The task is to find the biaxial strain in the (0001) plane at which Si3Ge (R3m) has an in-plane stress of 1.8 GPa, to within 0.4 GPa. The calculations use Tersoff in LAMMPS. Only the following settings are available for runs: -2, -1, +1 and +2 %.

A first calculation at +2 % yields 3.9 GPa. The value so far is too high. Since more stretching needs more tensile stress, the next setting should be -1 %. The run at -1 % gives -2.1 GPa.

The linear estimate from the last two runs is about +1.0 %. The nearest setting we can use is +1 %, and it yields 2.0 GPa. Since this is within the tolerance, the search is finished after three runs.